For SiGe5 (P3m1), the aim was to find the pressure at which the mean nearest-neighbour distance reaches 2.408 Å, to within 0.001 Å. The calculations were made with Tersoff in LAMMPS 22 Jul 2025. Runs are possible only at the following settings: 0, 0.5, 1 and 1.5 GPa.

A first run at 0.5 GPa gave a value of 2.418 Å. It is known that pressure usually brings the atoms closer together. As the value was too high, the next run used 1 GPa, and the result was 2.413 Å. A linear estimate based on the last two runs gives about 1.50 GPa, so I took the nearest available setting, 1.5 GPa. It gave 2.408 Å. With this result the target is met within the tolerance, after three runs.